**Candidates from crystals that contain oxygen for a given maximum zone-centre phonon frequency without LO shift**

Using MACE with MACE-MPA-0, candidates among 10 crystals that contain oxygen are calculated one by one until one has a maximum zone-centre phonon frequency without LO shift of 760.89 cm⁻¹, within 10.00 cm⁻¹.

From previous calculations, the mean nearest-neighbour distance of each candidate is listed below.

| candidate | mean nearest-neighbour distance (Å) |
|---|---|
| Ti5TaO10 (Amm2) | 1.958 |
| ZrHgB2O6 (R-3) | 1.566 |
| Zr2HfSiO8 (I-4) | 1.896 |
| BaCaV2O6 (P-6m2) | 2.134 |
| ScTaO4 (Pnc2) | 1.964 |
| ZrHfNO (R3m) | 2.233 |
| Sr2LaZrO6 (Fm-3m) | 2.318 |
| LuScO3 (R3m) | 2.096 |
| TiTa3O8 (P4/mmm) | 2.120 |
| Y2HfNbO7 (Cm) | 2.081 |

For crystals that contain oxygen, earlier results link a larger mean nearest-neighbour distance with a lower maximum zone-centre phonon frequency without LO shift in most cases. Candidates are picked with this in mind. First candidate: ZrHfNO, with a maximum zone-centre phonon frequency without LO shift of 502.31 cm⁻¹. The result lies below the target. The next candidate therefore has a smaller mean nearest-neighbour distance: ScTaO4, at 1.964 Å, which gives 824.91 cm⁻¹. Since the value is too high, a crystal with a larger mean nearest-neighbour distance is chosen next. This is LuScO3, with 2.096 Å, and it gives 566.09 cm⁻¹. The result is below target. Next comes Y2HfNbO7, whose mean nearest-neighbour distance is smaller at 2.081 Å, and it gives 766.59 cm⁻¹. This is the crystal that was looked for, so the search stops here.